PBE+D3(BJ) calculations in the unnamed code are used to find at which uniaxial strain along z the band gap of PbO (P4/nmm) equals 1.38 eV, within 0.01 eV. The accessible settings are limited to 0, +0.6, +1.8, +2.4 and +3 %, and no intermediate values can be run.

The search starts at 0 %, which gives 1.27 eV. Because the opening run used the extreme setting and fell short of the target, the remaining options all lie on one side of it. Next in line is +0.6 %, with a result of 1.29 eV. Drawing a straight line through the last two results points to about +3.30 %. At +3 %, the nearest setting available, the result is 1.38 eV. That result lies within the tolerance, so the search stops here after three runs.

All runs described above are listed below in the order in which they were made.

```
strain (%)  band gap (eV)
0                    1.27
0.6                  1.29
3                    1.38
```